Question: which strain along [100] under uniaxial stress brings the volume per atom of Ge6SnTe6Se (Cm) to 28.447 Å³, within 0.060 Å³? Method: PBE in GPAW. The settings that can be computed are 0, +1.5, +3 and +4.5 %.

The first calculation is done at 0 %. It gives 28.039 Å³. The last result was too low. The choice of the next setting follows from the fact that stretching a crystal usually gives it more volume. That setting is +1.5 %. It yields 28.320 Å³. The last step went the right way but not far enough. The next run is at +3 %, further on. It gives 28.607 Å³. Between +1.5 % and +3 % there is no further setting. The target of 28.447 Å³ lies between their two results. Each misses it by more than the tolerance. The closer is +1.5 %, giving 28.320 Å³. A linear estimate places the target near +2.2 %.